The aim is to find the biaxial strain in the (001) plane at which PbS (rock salt) has a mean nearest-neighbour distance of 3.0038 Å, to within 0.0008 Å. Calculations were carried out with PBE in CP2K 2026.2. Runs can be carried out at 0, +0.75, +1.5 and +2.25 % and at no other settings.

The value obtained at 0 %, the starting point, is 3.0153 Å.

With the first run at the outermost setting and its value too high, only settings on the opposite side are left to consider. The next run, at +1.5 %, gives 3.0043 Å. This result is close enough to the target, within the stated tolerance, and the search ends at this point.